Among 13 crystals that contain aluminium, we look for one whose effective hole mass is 0.205 mₑ, allowing 0.040 mₑ. Each candidate's effective hole mass is calculated in turn using LDA in CP2K. The geometries were taken from an earlier relaxation with r2SCAN, a method different from the one used here.

We begin from the band gaps obtained in earlier calculations, shown for each candidate in the table that follows.

| candidate | band gap (eV) |
|---|---|
| Al5InP6 (P3m1) | 1.288 |
| ScAl2B5P8 (Cm) | 0.363 |
| Al4Cd2S7O (R3m) | 0.765 |
| Sc5AlN6 (R32) | 0.546 |
| ScAlO3 (R3c) | 4.566 |
| Al5InN6 (P3m1) | 1.542 |
| Al2Ga2As3P (P-4m2) | 1.069 |
| AlGa5N6 (R3) | 2.242 |
| Al6Sb3As2P (Cm) | 0.566 |
| AlAs (wurtzite) | 1.684 |
| YAl4Ga3N8 (Cm) | 2.340 |
| GaAl3N4 (Cc) | 3.242 |
| Al5SbAs3P (Cm) | 0.881 |

Earlier results for crystals that contain aluminium show that those with a larger band gap mostly have a larger effective hole mass, and we use this to guide the choice of the next candidate. The search starts with AlAs, for which the result is 0.284 mₑ. Since the result is above the target, we turn to a crystal with a smaller band gap, namely Al5InN6 (1.542 eV). It gives 0.782 mₑ. This goes against the rule of thumb, since Al5InN6 lands further from the target. Other things than the band gap matter too, and the search carries on. Since the result is above the target, we turn to a crystal with a smaller band gap, namely Al6Sb3As2P (0.566 eV). It gives 0.224 mₑ. The search is thus finished after three runs, since this crystal is the one we set out to find.